At which strain along [100] under uniaxial stress does SrInGe (Pnma) have a density of 5.389 g/cm³? Tolerance 0.004 g/cm³. Runs use MACE-MPA-0 in MACE 0.3.16. We can compute at 0, +1, +2 and +3 % and at no other settings.

Run 1, at 0 %, gives 5.473 g/cm³. +2 % is next, because stretching a crystal usually lowers its density and the value so far is too high. It gives 5.418 g/cm³.

A line through the last two points hits the target near +3.1 %. Closest option is +3 %. Got 5.391 g/cm³. Close enough to 5.389 g/cm³. Search done after three runs.